**Search over biaxial strain in the (001) plane for a chosen strain normal to the plane of TiCoF6 (P4/mmm)**

Calculations with r2SCAN in the unnamed code were used to find at which biaxial strain in the (001) plane the strain normal to the plane of TiCoF6 (P4/mmm) came to -0.133 %, within 0.030 %. Calculations could be carried out only at -1.6, -0.8, +0.8 and +1.6 %.

The first run, at -0.8 %, gave 0.157 %. The value so far was too high. Since a crystal that is stretched in a plane usually gets thinner across it, the next run used +0.8 %, which gave -0.149 %. This met the tolerance, and the search stopped after two runs.